The search covers 11 crystals that contain gallium, with the goal of a maximum zone-centre phonon frequency without LO shift of 815.1 cm⁻¹ to within 20.0 cm⁻¹. Candidates are calculated one by one with SevenNet-l3i5 as implemented in SevenNet 0.13.0. Each candidate's mean atomic mass is known beforehand and appears in the following table.

```
candidate,structure,mean atomic mass (u)
GaBSbAs,P3m1,69
Zn2GaAgS4,Pmn2_1,55
AlGa4N5,R-3m,38
Ga4SbAs3,Amm2,78
LiVGaS4,Imma,37
GdGa3O6,R3,46
ScGaIn2O6,P-6m2,44
Ga3In2P5,C2,59
MgGa2O4,I4/mmm,33
Ga2InSbN4,P-42m,54
Ga2FeCo,P2_1,64
```

In earlier results for crystals that contain gallium, those with a higher mean atomic mass mostly had a lower maximum zone-centre phonon frequency without LO shift. The search relies on this trend when choosing candidates.

The first calculation is made for GdGa3O6 and yields 629.8 cm⁻¹. Since the result is below the target, a crystal with a lower mean atomic mass is chosen next. This is MgGa2O4, whose mean atomic mass is 33 u, and its result is 826.0 cm⁻¹. That result is within the tolerance, so this is the crystal that was sought.